To identify which of 12 crystals that contain scandium reaches a band gap of 4.376 eV, within 0.200 eV, the candidates are calculated in turn with PBE in CP2K. Relaxation of the structures had been carried out beforehand with PBEsol.

The table below gives the mean atomic mass, which is known beforehand for each candidate.

```
candidate   structure  mean atomic mass (u)
Sc2RuBiO6          R3                    50
Ca2ScNbO6        Pmm2                    31
ScAuSe2          P3m1                   100
Sc2Si2O7         C2/m                    23
YSc2InN4        I-4m2                    44
Sc2Al3InN6       P31m                    31
ScMn2BiO6          R3                    46
Sc3Ga2N5       I4/mmm                    34
LaSc2GaO6          R3                    39
YSc2N3          P-3m1                    37
YSc2N3           Immm                    37
Sc2AlGaO6       P-6m2                    28
```

For crystals that contain scandium, a higher mean atomic mass has mostly been found together with a smaller band gap. The next candidate is chosen on this basis.

As the first candidate, Ca2ScNbO6 is calculated, and its band gap comes out as 2.505 eV. The value lies below the target. The next candidate, Sc2Si2O7, has a lower mean atomic mass (23 u) and yields 4.417 eV. This crystal matches the target of 4.376 eV, and the search is stopped.